Among 12 crystals that contain lead, we seek one with a maximum zone-centre phonon frequency without LO shift of 662.47 cm⁻¹ within 30.00 cm⁻¹. The maximum zone-centre phonon frequency without LO shift is calculated for one candidate at a time with PBE in VASP. For each candidate, the mean nearest-neighbour distance has been determined in earlier calculations. These values are collected below.

| candidate | mean nearest-neighbour distance (Å) |
|---|---|
| Ba2SrPbO (P4/mmm) | 2.927 |
| Pb6TeSe5 (P3m1) | 3.056 |
| Ti2SnPbO6 (P4/mmm) | 2.139 |
| PbBrCl (P4/nmm) | 3.122 |
| NbInPb2O6 (Amm2) | 2.049 |
| SnPbTeS (Pmm2) | 2.943 |
| Si3PbC4 (P3m1) | 1.922 |
| TiPbTeO2 (P4/mmm) | 2.378 |
| Ca2ZrPbO6 (P4/mmm) | 2.248 |
| PbSe (wurtzite) | 3.008 |
| Cd2PbSe2S (I-4m2) | 2.692 |
| SiPbC2 (P3m1) | 2.025 |

As earlier results for crystals that contain lead show, candidates whose mean nearest-neighbour distance is larger usually have a maximum zone-centre phonon frequency without LO shift that is lower. The search is steered by this trend.

For the first candidate, Cd2PbSe2S, the calculation yields 229.49 cm⁻¹.

The result being too low, the search proceeds to NbInPb2O6, whose mean nearest-neighbour distance of 2.049 Å is smaller. It returns 724.32 cm⁻¹.

A straight line through the last two results places the target at a mean nearest-neighbour distance of about 2.129 Å. Among the remaining candidates, Ti2SnPbO6 (2.139 Å) comes closest and gives 677.51 cm⁻¹.

Its result meets the target of 662.47 cm⁻¹, so this is the crystal that was looked for.